In this part I wanted to find out at which biaxial strain in the (001) plane the mean nearest-neighbour distance of In4As2PN (Cm) reaches 2.390 Å, within 0.001 Å. To answer this I ran calculations with PBEsol in Quantum ESPRESSO. The settings available to me were 0, +0.8, +1.6 and +2.4 %, and no others.

For a starting point I chose 0 %. This gave 2.381 Å.

The value so far was too low. Since stretching a crystal usually moves its atoms apart, I moved to +1.6 %, which gave 2.390 Å. Because this result is within the tolerance of the target, I did not need any further runs.